This section searches 11 crystals of space group P-3m1 for a density of 7.217 g/cm³, with a tolerance of 0.400 g/cm³. We compute the density of one candidate after another with r2SCAN in VASP. The table below gives the known mean atomic mass of each candidate.

```
candidate   mean atomic mass (u)
SrCaO2                      39.9
Ba2MnCoO6                   48.5
WMo2N3                      69.6
W2Mo                       154.5
Ti3SnPb2O9                  54.7
SrGa2H2                     45.8
AlAuTe2                    119.8
Sr2CaS3                     51.9
CsInMo2O8                   47.3
Ga2PN                       46.1
PtRu4                      119.9
```

Within crystals of space group P-3m1, a crystal with a higher mean atomic mass mostly also has a higher density, according to earlier results. The choice of the next candidate rests on this. We begin with Ga2PN, which gives 5.872 g/cm³. This result is too low, so we turn to a crystal with a higher mean atomic mass: Ti3SnPb2O9, whose mean atomic mass is 54.7 u. It gives 7.465 g/cm³. This crystal matches the target 7.217 g/cm³ and ends the search after two runs.